# Setting the volume per atom of GaAlN2 (P3m1) by means of the share of Al replaced by In

The question here is at which share of Al replaced by In the volume per atom of GaAlN2 (P3m1) reaches 10.9 Å³, within 0.1 Å³. I answered it with PBEsol+D3 calculations in SIESTA. Only a fixed set of settings could be run, namely 0, 33.3, 66.7 and 100 %.

The starting point was 33.3 %, where the value came out as 11.6 Å³. The result lay above the target, and with only one run the direction was unclear. A run at 0 % gave 10.9 Å³. Since this value lies within the tolerance, no further runs were needed, and the search took two runs in total.